The lattice parameter a of Pt (fcc) as a function of pressure

Our task is to find the pressure that brings the lattice parameter a of Pt (fcc) to 3.9401 Å, within 0.0010 Å. Each trial is a calculation with r2SCAN, run in the unnamed code. Runs can only be made at 0, 1.5, 3 and 6 GPa.

The search begins at 3 GPa, and this run gives 3.9258 Å. Here the result is too low. Since pressure usually shortens the lattice parameters, we can tell where to look rather than guess. The next run uses 1.5 GPa, and it yields 3.9327 Å. A linear estimate from the last two runs puts the target at about -0.1 GPa. The closest setting we can use is 0 GPa, and it gives 3.9398 Å. The result lies within the tolerance, so no further runs are needed.